Target: a density of 5.972 g/cm³ for GeO2 (rutile), within 0.010 g/cm³. Setting: biaxial strain in the (100) plane. Method: PBEsol in Quantum ESPRESSO. For this, the options are 0, +1.5, +3 and +4.5 %, with nothing outside that list.

The first run, at 0 %, gives 6.135 g/cm³. So far the result is too high, and stretching a crystal usually lowers its density. That points to +1.5 %, and the run there gives 6.056 g/cm³. Using a straight line through the two latest runs, the estimate is about +3.1 %. The nearest setting available is +3 %. Result: 5.975 g/cm³. That falls within tolerance, which finishes the search in three runs.